I look for the biaxial strain in the (0001) plane that gives Cd2TeSe (P3m1) a volume per atom of 32.136 Å³, within 0.080 Å³. Method: PBE+D3, run in VASP. I can only run the calculation at -1.5, 0, +1.5 and +3 %.

Starting point 0 %. Result: 31.649 Å³.
The value so far is too low. Since stretching a crystal usually gives it more volume, I moved to +3 %, which gave 32.699 Å³.
A linear estimate gives about +1.4 %. I take +1.5 %, the nearest setting, and get 32.172 Å³.
That meets the target of 32.136 Å³, and I end the search.